Goal: among 12 crystals that contain palladium, find one whose shear modulus is 36.3 GPa within 2.0 GPa. Calculations use MACE-MPA-0 in MACE, one crystal at a time. Here is the formation energy of each candidate, taken from earlier calculations.

\begin{tabular}{lr}
\hline
candidate & formation energy (eV/atom) \\
\hline
Pd6Si2Ge (P-6) & -0.654 \\
SrZrAl4Pd4 (P4mm) & -0.713 \\
Pd2Si (antifluorite) & -0.631 \\
PdAs2 (C2/c) & -0.283 \\
Co3Pd (P-6m2) & 0.075 \\
Co4Pd (Immm) & 0.053 \\
Pd5Sn (R32) & -0.334 \\
Co3Pd (Imm2) & 0.081 \\
Pd3RuSi3Ge (R3) & -0.451 \\
Pd3Pt2 (Immm) & -0.027 \\
Fe3Co2Pd (P-3m1) & 0.026 \\
Th3HfPd12 (P-3m1) & -0.924 \\
\hline
\end{tabular}

For crystals that contain palladium, those with a higher formation energy mostly have a higher shear modulus. We use this to choose the next candidate.

We start with Pd3Pt2, which gives 57.4 GPa.

Too high. Next is Pd5Sn, whose formation energy is lower, at -0.334 eV/atom. The result is 37.0 GPa.

This crystal fits, and the search is done after two runs.